Among 13 crystals of space group I-42m that contain selenium, we look for one with a band gap of 1.8 eV, to within 0.1 eV. Candidates are calculated one after another with PBE in the unnamed code.

The volume per atom of every candidate is already known from earlier calculations. The table lists these values.

| candidate | volume per atom (Å³) |
|---|---|
| MgCd3Se4 | 29.0 |
| Be3CdSe4 | 20.0 |
| Cd3HgSe4 | 30.0 |
| CdHg3Se4 | 30.4 |
| ZnBe3Se4 | 18.8 |
| Cu2ZnSnSe4 | 23.9 |
| Zn4SeS3 | 21.0 |
| Zn4SeO3 | 14.5 |
| Cd4Se3S | 28.8 |
| Cd4SeS3 | 26.9 |
| Zn4Se3S | 22.7 |
| Zn3BeSe4 | 21.8 |
| Mg3CdSe4 | 27.6 |

Guide for the search: in earlier results for crystals of space group I-42m that contain selenium, a larger volume per atom mostly came with a smaller band gap.

For the first candidate, CdHg3Se4, the result is 0.0 eV. This is too low, so the next candidate has a smaller volume per atom: Zn4SeS3, at 21.0 Å³. It gives 1.8 eV. That meets the tolerance. The search ends here after two runs.